The strain along [001] under uniaxial stress at which BN (zinc blende) attains a prescribed Young's modulus

The aim is to determine the strain along [001] under uniaxial stress at which the Young's modulus of BN (zinc blende) reaches 822.3 GPa to within 2.0 GPa. The question is addressed through calculations with PBEsol in Quantum ESPRESSO 7.5. Runs were possible at 0, +1.2, +2.4 and +3.6 % only, and the discussion below is confined to these settings.

As a starting point, the calculation at 0 % gives 872.0 GPa. With the initial run placed at the end of the range and its result lying above the target, every remaining candidate setting lies on a single side. Of these, +2.4 % is taken next, and it gives 840.1 GPa. Drawing a straight line through the two most recent results, the target would be met at approximately +3.7 %. The calculation is therefore made at +3.6 %, the nearest available setting, and gives 822.6 GPa. As this value is within the tolerance of the target, the search is concluded, having required three runs in total.